### Matching a target formation energy within a set of crystals of space group Imm2

13 crystals of space group Imm2 are candidates. Goal: formation energy -0.450 eV/atom within 0.100 eV/atom. The formation energy of each is computed in turn with PBEsol in SIESTA.

Volume per atom from earlier calculations, by candidate:

```
candidate    volume per atom (Å³)
VMoP2                        13.6
LuGaO3                       11.2
Ge9Sn                        24.6
ZnCdNiO3                     12.8
SrZn2Si2                     18.7
Zn2CdWO6                     15.0
AlIn2P3                      23.9
LuYAl2O6                     10.0
Al3Ga2AsP4                   21.1
TiTaNbN3                     10.2
KYPdO3                       13.7
Al3Ga2Sb4As                  28.0
Ga2InAs2P                    24.0
```

Earlier results for crystals of space group Imm2 show that those with a larger volume per atom mostly have a higher formation energy. This guides the choice of candidates.

1. First candidate: VMoP2. Its formation energy is -0.832 eV/atom.
2. Below target. Zn2CdWO6, whose volume per atom is larger at 15.0 Å³, gives -1.509 eV/atom.
3. Against the rule of thumb, Zn2CdWO6 lies further from the target. So volume per atom does not decide alone. The search goes on. Since the value is below the target, the search moves to a larger volume per atom. Al3Ga2AsP4, at 21.1 Å³, yields -0.468 eV/atom.

This crystal matches the target of -0.450 eV/atom. The search ends after three runs.